The question is at which pressure the lattice parameter c of Ti2AlAuO6 (P4/mmm) reaches 7.569 Å, within 0.005 Å, and MACE-MPA-0 calculations in MACE are used to find it. Runs are only possible at 0, 3, 6, 9 and 12 GPa, so the answer has to come from one of those settings.

The first run, at 0 GPa, gives 7.644 Å. The value so far is too high, and since pressure usually shortens the lattice parameters, the next setting to try is 6 GPa, which gives 7.594 Å. Drawing a straight line through the two most recent points puts the target near 9.0 GPa, so the next run is at 9 GPa, the closest setting available, and it yields 7.571 Å. That meets the target within the tolerance, so we can stop here.